**Screening crystals with the cubic perovskite structure that contain iodine for a target formation energy**

This memo tracks a search over 9 crystals with the cubic perovskite structure that contain iodine. Target formation energy: -0.94 eV/atom, within 0.01 eV/atom. Runs use r2SCAN in GPAW, one crystal at a time. Mean nearest-neighbour distance for each candidate, known from earlier calculations:

```
candidate  mean nearest-neighbour distance (Å)
CsGeI3                                   3.211
CsSnI3                                   3.380
RbPbI3                                   3.430
KCdI3                                    3.215
CsCdI3                                   3.238
KSnI3                                    3.354
TlPbI3                                   3.400
CsPbI3                                   3.437
KGeI3                                    3.200
```

Earlier results on crystals with the cubic perovskite structure that contain iodine are used here. In that group, the formation energy is mostly lower where the mean nearest-neighbour distance is larger.

First candidate: KSnI3. Its formation energy is -1.08 eV/atom. Too low. Next is a crystal with a smaller mean nearest-neighbour distance: CsCdI3, at 3.238 Å. It gives -1.28 eV/atom. CsCdI3 went the wrong way. So the mean nearest-neighbour distance is not all that counts. We go on. To raise the result, the next candidate has a smaller mean nearest-neighbour distance: CsGeI3 at 3.211 Å, yielding -1.06 eV/atom. Below target. Next candidate: KGeI3, whose mean nearest-neighbour distance is smaller at 3.200 Å. Result: -0.94 eV/atom. That matches the target of -0.94 eV/atom. This is the crystal sought.